We calculate the lattice parameter c of AlInAsP (Pm) with SevenNet-l3i5 in SevenNet at several values of the share of As replaced by Sb, and stop when it reaches 7.42 Å within 0.01 Å. We restrict the search to 0, 25, 50, 75 and 100 %, since the setup allows runs at these settings only.

At 25 %, the first calculation yields 7.23 Å.

Since the value is too low and one point gives no direction, we make a second run at 75 %. It yields 7.36 Å.

A straight line through the last two runs reaches the target at about 98 %. The nearest available setting is 100 %, and it gives 7.43 Å.

This falls within the tolerance, which completes the search in three runs.